Selection from films with (100) faces that contain oxygen on the basis of electron affinity

The task is to find which of 12 films with (100) faces that contain oxygen has an electron affinity of 4.9 eV, to within 0.2 eV. The electron affinity is calculated for one candidate at a time with RPBE in GPAW. The geometries used here are those obtained from an earlier relaxation with PBE.

Earlier calculations give the following values of band gap for the candidates.

```
candidate	crystal structure	film	band gap (eV)
Ga2O3(100)	C2/m	18.2 Å	2.1
SnSiO4(100)	P-42_1m	9.1 Å	1.9
SiGeN2O(100)	P2_1	9.7 Å	2.8
Cs3Na6B3S2O7(100)	–	9 Å, S at the surface	1.7
SiGeO4(100)	P2_1	13.2 Å	1.4
TiO2(100)	–	9 Å, O at the surface	2.3
Ti2SO3(100)	–	9 Å, S at the surface	0.2
TeO3(100)	Pnma	10.6 Å	0.4
CsNa2BO3(100)	–	9 Å, O at the surface	1.7
Cs3Na6B3Se2O7(100)	–	9 Å, Se at the surface	1.7
ZnSnO3(100)	C2/m	12.6 Å	0.7
GeSnO4(100)	Cmmm	16.3 Å	0.6
```

The selection draws on earlier results for films with (100) faces that contain oxygen, in which a larger band gap has mostly been accompanied by a smaller electron affinity. ZnSnO3(100) was calculated first and gives 5.3 eV. Being too high, this points towards a larger band gap. The candidate Cs3Na6B3S2O7(100), with a band gap of 1.7 eV, gives 1.5 eV. Next comes SiGeO4(100), chosen for its smaller band gap of 1.4 eV because the last result was too low, and it yields 4.9 eV. This crystal fits the target, and the search stops here.